The task: find one of 12 crystals that contain tin whose longitudinal speed of sound is 5.039 km/s, within 0.100 km/s. We calculate candidates one by one with MACE-MPA-0 in MACE.

We already know the mean atomic mass for each candidate:

```
candidate              mean atomic mass (u)
MgCdGeSnO6 (R3)                       42.40
Si2Ge3Sn (I-4m2)                      65.46
SnSb2O6 (P-31m)                       50.91
Ge7Sn2Pb3 (P3m1)                     113.95
Ni3CuSn2 (Immm)                       79.51
LiTbSn (half-Heusler)                 94.86
Mg4SiSnO8 (P2/m)                      26.57
CdSnN2 (R3m)                          64.78
La3Rh3SnSb2 (Amm2)                   120.85
Ba2SnPbO6 (P4/mmm)                    69.66
SnPbTeS (Pm)                         121.39
CuPdSn (I4/mmm)                       96.23
```

Among crystals that contain tin, a higher mean atomic mass mostly goes with a lower longitudinal speed of sound, as earlier results show. This guides our next pick.

The first candidate is SnPbTeS. Its longitudinal speed of sound comes out as 2.510 km/s. We need a higher value, so we move to a lower mean atomic mass. Si2Ge3Sn has 65.46 u and gives 4.717 km/s. The linear estimate gives a mean atomic mass of about 57.30 u. Of the crystals left, SnSb2O6 lies nearest, at 50.91 u. We get 4.996 km/s. This crystal fits the target of 5.039 km/s. We end the search here.